For CoAsP (P2_1), a minimum direct gap of 0.457 eV is wanted, within 0.008 eV. The biaxial strain in the (001) plane that gives it is found from PBE calculations in Quantum ESPRESSO. Runs are possible only at -3.6, -2.4, -1.2 and 0 %.

At 0 %, a first value of 0.390 eV is obtained. Too low a value was returned by the first run. That run had been made at an extreme setting. For this reason the remaining candidates all lie on one side, and -1.2 % is taken next. The result is 0.437 eV. The last step went the right way, but not far enough. So -2.4 % is tried, further on. It gives 0.476 eV. No setting meets the tolerance. The target of 0.457 eV lies between the results of -2.4 % and -1.2 %, which are neighbours among the available settings. Neither result is close enough. The nearest is obtained with -2.4 %, at 0.476 eV. A straight line between the two results reaches the target at about -1.8 %.